Here we search 13 crystals that contain bromine for a band gap of 1.52 eV. The tolerance is 0.08 eV. We calculate one candidate after the other with LDA in CP2K 2026.2. First, the formation energy of every candidate. Earlier calculations give these values:

| candidate | structure | formation energy (eV/atom) |
|---|---|---|
| Hg2SbBr | R3m | -0.194 |
| CaZnAsBr | R3m | -0.672 |
| Zn2IBr3 | P-6m2 | -0.814 |
| ZnCd2Br4F2 | Pmmm | -1.341 |
| Ti2BrN2Cl | Pmm2 | -1.886 |
| Ca3AsBr3 | Pm-3m | -2.072 |
| InNiBr3 | Pnma | -0.724 |
| MgZnI2Br2 | Pmm2 | -1.250 |
| ZnCdBr2Cl2 | Cm | -1.218 |
| MoPBr | P-6m2 | -0.141 |
| RbCdBr3 | cubic perovskite | -1.490 |
| KAgBr2 | Pmmn | -1.259 |
| Ca2PBr | P-6m2 | -1.507 |

To choose, we use what earlier results show for crystals that contain bromine. Those with a higher formation energy mostly have a smaller band gap.

1. We start with CaZnAsBr. The result is 0.00 eV.
2. Too low. The next candidate should have a lower formation energy. We choose Ca2PBr, whose formation energy is -1.507 eV/atom, and get 1.32 eV.
3. This is too low, so we go to a crystal with a lower formation energy. That is Ti2BrN2Cl, with -1.886 eV/atom. Its result is 0.49 eV.
4. The result for Ti2BrN2Cl moved away from the target. That goes against the rule of thumb. So the formation energy is not all that counts. The search goes on. We are below the target. So we look for a lower formation energy. Ca3AsBr3, at -2.072 eV/atom, gives 1.50 eV.

The search is over after four runs: this crystal is the one we were looking for.